This search covers 9 crystals that contain calcium. It looks for a maximum atomic spin moment of 3.57 μB, within 0.08 μB. Each run is an LAK calculation in VASP 6.6.1 for a single candidate. The geometries come from a prior relaxation with PBE. The following table gives the density of states near the Fermi level of the candidates. These values come from earlier calculations.

| candidate | structure | DOS within 0.2 eV of the Fermi level (states/eV per atom) |
|---|---|---|
| CaNi5 | P6/mmm | 0.89 |
| Ca2FeSbO6 | P4/mmm | 0.08 |
| CaFeCO2 | P4/mmm | 0.19 |
| Ca2NbFeO6 | P4/mmm | 0.08 |
| BaCaFe2O6 | P4/mmm | 0.11 |
| CaTaFePbO6 | F-43m | 0.60 |
| CaFe2PbO6 | P4/mmm | 0.11 |
| CaMn5Ir2 | Amm2 | 0.56 |
| Ca2TaFeO6 | P4/mmm | 0.08 |

Guide for the search: earlier results for crystals that contain calcium. In these, the maximum atomic spin moment is mostly smaller where the density of states near the Fermi level is higher. Run 1: Ca2TaFeO6. Result: 4.15 μB. Too high. The next pick is CaFeCO2, whose density of states near the Fermi level is higher, at 0.19 states/eV per atom. It gives 3.04 μB. Too low. The next pick is BaCaFe2O6, whose density of states near the Fermi level is lower, at 0.11 states/eV per atom. It gives 3.55 μB. This crystal matches the target of 3.57 μB. The search is complete after three runs.